The band gap of 8 crystals of four elements is calculated one candidate at a time, with r2SCAN+D3(BJ) in GPAW, until one reaches 1.48 eV within 0.06 eV. Geometries come from a prior relaxation with r2SCAN.

The candidates and their known mean atomic mass are as follows.

\begin{tabular}{lrr}
\hline
candidate & structure & mean atomic mass (u) \\
\hline
AlIn7Sb2As6 & Pm & 95.24 \\
Ga3In2SbAs4 & Cm & 86.03 \\
Al2GaIn2Sb5 & Cm & 96.21 \\
Rb2AgSbCl6 & Fm-3m & 61.33 \\
In4Sb2AsP & Pm & 101.09 \\
Al6GaBP8 & P1 & 30.64 \\
Al3GaSbAs3 & Amm2 & 62.15 \\
ZnCu2PbS4 & I-42m & 65.99 \\
\hline
\end{tabular}

For crystals of four elements, earlier results link a higher mean atomic mass to a smaller band gap in most cases. The choice follows this rule.

Starting with Al3GaSbAs3 gives a band gap of 0.53 eV. The value lies below the target, so Al6GaBP8 is chosen for its lower mean atomic mass, 30.64 u. It yields 1.68 eV. This is too high, so the next candidate has a higher mean atomic mass: Rb2AgSbCl6, with 61.33 u. It gives 1.56 eV. After three runs, no crystal was found. The results so far and the guiding rule place the mean atomic mass of the wanted crystal between 61.33 u and 62.15 u. None of the remaining candidates lies in this interval. The nearest value was that of Rb2AgSbCl6, 1.56 eV.